Objective: identify which of 13 films with (11-20) faces that contain silver has a density of states near the Fermi level of 0.60 states/eV per atom, within 0.03 states/eV per atom. The density of states near the Fermi level is calculated with PBE in VASP 6.6.1, one candidate at a time.

Candidate mean nearest-neighbour distances from earlier calculations are tabulated below.

```
candidate         crystal structure                    film  mean nearest-neighbour distance (Å)
In3NiAg(11-20)                 P3m1                   4.6 Å                                 2.72
NiAg(11-20)                 WC type                   5.5 Å                                 2.49
AgSnSe2(11-20)                 R-3m                   4.1 Å                                 2.63
Al3CoNiAg(11-20)               P3m1                   4.2 Å                                 2.48
AgSnTeSe(11-20)                 R3m                   4.2 Å                                 2.69
CoAg(11-20)                    R-3m                   9.5 Å                                 2.53
AgW2(11-20)               CdI2 type                  11.6 Å                                 2.66
InAgAu3(11-20)                 P3m1                   6.9 Å                                 2.78
Ag2Au5Pd3(11-20)                  –  7 Å, Ag at the surface                                 2.84
InAgSn(11-20)                  P3m1                   5.1 Å                                 2.93
AgRu(11-20)                 WC type                   8.1 Å                                 2.55
InAg2(11-20)                   R-3m                   6.3 Å                                 2.88
AlCoAg(11-20)                  P3m1                   5.6 Å                                 2.45
```

Among films with (11-20) faces that contain silver, mean nearest-neighbour distance and density of states near the Fermi level mostly move in opposite directions in earlier results: a larger mean nearest-neighbour distance goes with a lower density of states near the Fermi level. The search uses this.

Candidate 1: AgRu(11-20). Result: 1.06 states/eV per atom. The last value is too high. Moving to a larger mean nearest-neighbour distance, the next candidate is Ag2Au5Pd3(11-20), with 2.84 Å. It gives 0.38 states/eV per atom. Since the value falls short of the target, In3NiAg(11-20) is chosen next for its smaller mean nearest-neighbour distance of 2.72 Å. Result: 0.59 states/eV per atom. The target of 0.60 states/eV per atom is met by this crystal, and the search stops here.